This section looks for the strain along [100] under uniaxial stress that gives SrGa3Pd (Cmcm) a volume per atom of 19.947 Å³, within 0.010 Å³. All runs use PBEsol in GPAW. Calculations are available only at 0, +1, +2 and +3 %.

The search starts at +3 %. The result is 20.095 Å³. A result that is too high calls for a change of setting. The change is chosen because stretching a crystal usually gives it more volume. +2 % is taken next. It yields 20.019 Å³. A straight line through the last two runs reaches the target at about +1.1 %. The nearest available setting is +1 %. It gives 19.945 Å³. This is within the tolerance. The search ends here.

All runs are collected in the following table. They appear in the order in which they were carried out.

| strain (%) | volume per atom (Å³) |
|---|---|
| 3 | 20.095 |
| 2 | 20.019 |
| 1 | 19.945 |